We search 10 crystals of space group P31m for one with an effective electron mass of 0.226 mₑ within 0.007 mₑ, calculating the effective electron mass with PBEsol in Quantum ESPRESSO for one candidate at a time.

The table below lists the minimum direct gap of each candidate from earlier calculations.

| candidate | minimum direct gap (eV) |
|---|---|
| Al6P5N | 1.6 |
| Al3Ga2BN6 | 3.4 |
| AlGa5N6 | 2.3 |
| AlGa5As6 | 0.6 |
| Y3AlIn2N6 | 1.0 |
| AlIn2B3N6 | 1.9 |
| MgZn5O6 | 1.1 |
| Sc2Al3InN6 | 2.9 |
| ScAl3In2N6 | 2.3 |
| Al2Ga3InN6 | 2.1 |

We rely on earlier results for crystals of space group P31m, in which a larger minimum direct gap mostly accompanies a larger effective electron mass, to select among the candidates.

The search begins with Al6P5N, which yields 0.377 mₑ. Being above the target, this points to a crystal with a smaller minimum direct gap, and AlGa5As6, at 0.6 eV, yields 0.048 mₑ. The last two results place the target at a minimum direct gap of about 1.1 eV on a straight line. Nearest among the remaining crystals is MgZn5O6 (1.1 eV), which gave 0.190 mₑ. Search terminated without result. From the results so far and the search rule, the sought crystal should have a minimum direct gap between 1.1 eV and 1.6 eV. None of the untried candidates falls in this interval. Closest value obtained: 0.190 mₑ, for MgZn5O6.